Locating the strain along [100] under uniaxial stress that yields the required volume per atom in CaCoO2 (P4/mmm)

Runs with PBEsol in SIESTA are used to determine the strain along [100] under uniaxial stress at which CaCoO2 (P4/mmm) has a volume per atom of 11.27 Å³, within 0.01 Å³. Runs can be carried out at -2, -1, 0, +1 and +2 %, and nowhere in between.

The search begins at 0 %, which gives 11.22 Å³. At this stage the result is too low. It is known that stretching a crystal usually gives it more volume, so the search moved to +2 %, which gave 11.31 Å³. On a linear estimate from the two latest runs, the target lies near +1.1 %. The nearest setting is +1 %, giving 11.27 Å³. This meets the target within the tolerance, so the search is complete after three runs.